Finding the pressure at which B2SbP (P-4m2) reaches a wanted lattice thermal conductivity at 300 K

This search targets a lattice thermal conductivity at 300 K of 215.9 W/(m K) (within 4.0 W/(m K)) for B2SbP (P-4m2), varying the pressure. All runs use PET-OMat-S in UPET 0.3.1. Runs can be performed at 0, 2, 4, 6 and 8 GPa, but not at any intermediate setting.

At 0 GPa, the first result is 174.9 W/(m K). The first run used an end setting of the range and gave a value that is too low, so only settings on one side remain. We therefore continue with 2 GPa, which gives 195.8 W/(m K).

A straight line through the last two runs reaches the target at about 3.9 GPa. The nearest available setting, 4 GPa, gives 215.9 W/(m K). This is within the tolerance, so the search ends here after three runs.

The table below lists all runs described above, in the order in which they were made.

```
pressure (GPa),lattice thermal conductivity at 300 K (W/(m K))
0,174.9
2,195.8
4,215.9
```